## Exercise: screening films with (100) faces for a chosen ionisation energy

In this exercise I search 11 films with (100) faces for an ionisation energy of 5.17 eV, within 0.09 eV, calculating one candidate at a time with PBE in Quantum ESPRESSO.

The table below lists the band gap of each candidate, taken from earlier calculations.

| candidate | crystal structure | film | band gap (eV) |
|---|---|---|---|
| Pb5Se2S3(100) | Imm2 | 6.4 Å | 0.717 |
| Zn4HgTeSe4(100) | Imm2 | 4.2 Å | 1.652 |
| Zn4CdTe5(100) | I-4m2 | 6.6 Å | 1.580 |
| Sc5AlN6(100) | C2/m | 13.4 Å | 0.162 |
| SrZnPF(100) | P4/nmm | 4.0 Å | 1.276 |
| Na2Ag2TeO(100) | Cmm2 | 12.2 Å | 1.194 |
| ZnO(100) | P4_2/mnm | 8.4 Å | 1.144 |
| Zn5TeSeS3(100) | Imm2 | 4.0 Å | 1.812 |
| SiGe5(100) | I-4m2 | 4.0 Å, H-capped | 1.806 |
| CsLiTeO4(100) | I-4 | 12.1 Å | 2.749 |
| YNbO4(100) | P2_1 | 5.2 Å | 2.794 |

To pick candidates, I rely on what earlier results show for films with (100) faces: those with a larger band gap mostly have a higher ionisation energy.

The first candidate is Pb5Se2S3(100), and its ionisation energy comes out as 4.58 eV. The result is below the target. I therefore choose Na2Ag2TeO(100), with a larger band gap of 1.194 eV, and get 4.32 eV. With Na2Ag2TeO(100) I am further from the target than before, against the rule of thumb. Band gap is not all that matters here, and I keep searching. I need a higher value, so I go to a crystal with a larger band gap. For Zn5TeSeS3(100), with 1.812 eV, I get 5.15 eV. That fits 5.17 eV within the tolerance, and the search ends after three runs.